# Search for the biaxial strain in the (001) plane that sets the density of GaCuW2O8 (P2)

Using PBE in VASP 6.6.1, runs at several settings of the biaxial strain in the (001) plane are made until the density of GaCuW2O8 (P2) lies within 0.02 g/cm³ of 8.11 g/cm³. The available settings are limited to -4.5, -3, -1.5 and 0 %.

We start at 0 %, which gives 7.82 g/cm³. It is known that stretching a crystal usually lowers its density. With the value so far too low, the search moves to -3 %, which yields 8.11 g/cm³. The target value 8.11 g/cm³ is reached within the tolerance, which ends the search.